At which biaxial strain in the (0001) plane does the mean nearest-neighbour distance of MgZnO2 (P3m1) reach 1.973 Å, within 0.001 Å? Calculations with PBEsol in VASP 6.6.1 answer this. Calculations are available only at the following settings: 0, +1, +2 and +3 %.

Our starting point is +1 %, which gives 1.981 Å.

The value so far is too high. Since stretching a crystal usually moves its atoms apart, the next setting should lie on the side this indicates, so we try 0 %. It gives 1.973 Å.

The result lies within the tolerance, so no further runs are needed.